Search over biaxial strain in the (11-20) plane for a wanted Fermi velocity of VMoC (P3m1)

The question addressed is which biaxial strain in the (11-20) plane gives VMoC (P3m1) a Fermi velocity of 4.44 ×10⁵ m/s to within 0.01 ×10⁵ m/s. The answer comes from a series of PBE calculations in Quantum ESPRESSO. Runs are possible only at the following settings: -1, -0.5, 0, +0.5 and +1 %.

The initial run is made at -1 % and returns 4.63 ×10⁵ m/s. With the starting setting at the edge of what is available and its result above the target, the search can only proceed in one direction. It moves to -0.5 %, where the calculation returns 4.59 ×10⁵ m/s. Following a straight line through the previous two runs, the target should lie near +1.37 %. The nearest setting that can be used is +1 %, and it yields 4.45 ×10⁵ m/s. This result lies within the tolerance around the target of 4.44 ×10⁵ m/s, so the search stops here after three runs.